I want the strain along [110] under uniaxial stress at which the minimum direct gap of PbTiO3 (P4mm) reaches 3.21 eV, within 0.02 eV. I calculate it with TASK in GPAW. The structures were relaxed beforehand with r2SCAN. Runs are possible at -0.75, 0, +0.75 and +1.5 % only.

Starting point 0 %. Result: 3.37 eV. The result is too high. With only one point I do not know which way to move, so I run +1.5 %: 3.06 eV. From a straight line through the last two runs: about +0.77 %. Next run at +0.75 %, the closest I can use. Result: 3.21 eV. This is close enough to 3.21 eV. The search ends after three runs.